The aim was to find which of 16 crystals of space group P2/m had a Young's modulus of 138.2 GPa, within 10.0 GPa. The Young's modulus was calculated for one candidate at a time with PET-OMAD-S in UPET 0.3.1. The mean nearest-neighbour distance of each candidate was known from earlier calculations and is listed below.

```
candidate    mean nearest-neighbour distance (Å)
Ti3TaNb2C6                                 2.164
Sc2AlGaN4                                  2.124
Mg2ZnGe3S6                                 2.604
Ge3TeSe2                                   2.814
Al6Cu2Rh                                   2.490
Zn3Ga3Pt4                                  2.514
Al6Cu2Ag                                   2.514
Al2CuAu                                    2.635
NbW3Si8                                    2.613
ZrW2MoN4                                   2.177
ZrHf2TiN4                                  2.212
YScAl2N4                                   2.140
InAgPBr                                    2.661
Zn3Pt4Ge3                                  2.509
ScAl2InN4                                  2.107
CuAu3Sn2Sb2                                2.735
```

In earlier results for crystals of space group P2/m, those with a larger mean nearest-neighbour distance mostly had a lower Young's modulus, and this trend guided the search. The first calculation, for Ti3TaNb2C6, gave a Young's modulus of 392.3 GPa. Being too high, this pointed to a crystal with a larger mean nearest-neighbour distance. The choice was Mg2ZnGe3S6, with 2.604 Å, and it gave 110.4 GPa. Since the value was too low, Al6Cu2Ag was calculated next, as its mean nearest-neighbour distance of 2.514 Å was smaller. The result was 95.9 GPa. Contrary to the rule of thumb, Al6Cu2Ag took the value further from the target. The mean nearest-neighbour distance alone did not decide the outcome, and the search went on. To raise the value, a smaller mean nearest-neighbour distance was needed. Al6Cu2Rh, with a mean nearest-neighbour distance of 2.490 Å, came next and gave 136.5 GPa. The search ended here, since this crystal was the one being looked for.